The mean nearest-neighbour distance of Ge (P6_3/mmc) depends on the shear strain between [1-100] and [11-20]. We look for the setting that gives 2.435 Å, within 0.001 Å. Each run uses Tersoff in LAMMPS 22 Jul 2025. We can run the calculation only at 0, +1.8, +3.6 and +5.4 %.

The search starts at 0 %, with a result of 2.449 Å. The first run used a setting at one end of the range and gave a value that is too high. Only settings on one side remain. The next run therefore uses +1.8 %, which gives 2.442 Å. The linear estimate from the last two runs is about +3.6 %. The nearest setting we can use is +3.6 %. The result is 2.435 Å. This meets the target of 2.435 Å. The search ends.